# On the share of S replaced by Te required for a given lattice parameter a in GaS (single layer)

The question addressed here is what share of S replaced by Te gives GaS (single layer) a lattice parameter a of 3.6449 Å, allowing a deviation of 0.0300 Å. It is answered by calculations with PBE in VASP. Calculations are available only at 0, 25, 50, 75 and 100 %.

A first calculation at 50 % gives a value of 3.8948 Å. The value is too high. To establish which way to move, a further run is made at 25 %, with the result 3.7631 Å. A straight line through the last two runs reaches the target at about 3 %. The nearest available setting, 0 %, gives 3.6257 Å. This result is close enough to the target, within the stated tolerance, and the search ends at this point.